### Which pressure gives SnAs (rock salt) the wanted Fermi velocity

The Fermi velocity of SnAs (rock salt) depends on the pressure. Which pressure gives 15.512 ×10⁵ m/s, within 0.030 ×10⁵ m/s? PBE+D3(BJ) calculations in Quantum ESPRESSO are used to find out. Runs are available only at 0, 1, 2, 3 and 4 GPa.

Run 1 at 0 GPa gives 14.998 ×10⁵ m/s. Since the first value was too low and came from an end setting, the search can only move one way. It moves to 1 GPa, which gives 15.144 ×10⁵ m/s.

The value moved the right way, not far enough. Going on to 2 GPa gives 15.283 ×10⁵ m/s. By a straight line through the last two results, the target lies near 3.6 GPa. So the next run is at 4 GPa. It gives 15.523 ×10⁵ m/s. This meets the target of 15.512 ×10⁵ m/s. No further runs.